Objective: a density of 5.08 g/cm³ ± 0.02 g/cm³ for Cu2Se (Pn-3m), reached by adjusting the pressure. Method: PBE, run in GPAW. The search is confined to 0, 1.5, 3 and 4.5 GPa, since runs are possible at these settings only.

A first run at 1.5 GPa gives a value of 4.85 g/cm³. Status: the value is too low. It is known that pressure raises the density. Setting 4.5 GPa lies on the side this indicates, and its result is 5.08 g/cm³. That meets the target of 5.08 g/cm³ within the set tolerance, so no further runs are needed.